The question here is at which pressure the mean nearest-neighbour distance of ScAuH2F2 (R3m) reaches 1.916 Å, within 0.001 Å. We answer it with vdW-DF-cx calculations in SIESTA. You can choose from 0, 1.5, 3 and 4.5 GPa. Other settings cannot be run.

We start at 0 GPa and get 1.922 Å. The result so far is too high. Since pressure usually brings the atoms closer together, the next run moves to 3 GPa, which gives 1.910 Å.

From the last two runs, a linear estimate lands at about 1.5 GPa. The closest setting we have is 1.5 GPa. There the value is 1.916 Å. That is close enough to 1.916 Å, and the search ends after three runs.